**A search among crystals that contain lanthanum for a chosen degree of spin polarisation near the Fermi level**

I searched 10 crystals that contain lanthanum for a degree of spin polarisation near the Fermi level of 92 %, allowing 3 %. The calculations were made with r2SCAN in VASP, one candidate after another. The calculations used crystal structures that had previously been relaxed with PBEsol. For all candidates the mean atomic mass was already available, as follows:

```
candidate           mean atomic mass (u)
LaCoCuSi2 (I-4m2)                   63.5
LaEuNi2O6 (P4/mmm)                  50.4
CaLaCo2O6 (Fm-3m)                   39.3
La2AlRuO6 (P4/mmm)                  50.2
LaGdAu4 (F-43m)                    180.7
LaMnGa2 (P4/mmm)                    83.3
LaTiGe (P4/nmm)                     86.5
LaMn2Si2 (I4/mmm)                   61.0
La2ScFeSe6 (Fm-3m)                  85.2
LaSmCl6 (P-6)                       62.7
```

Earlier results for crystals that contain lanthanum show that those with a higher mean atomic mass mostly have a lower degree of spin polarisation near the Fermi level. I used this to guide the choice of candidates.

For LaGdAu4, the first candidate, the result was 5 %.

As the value was too low, I moved to La2ScFeSe6, whose mean atomic mass of 85.2 u is lower. It gave 90 %.

This result, 90 % for La2ScFeSe6, is within the tolerance, so the search ended after two runs.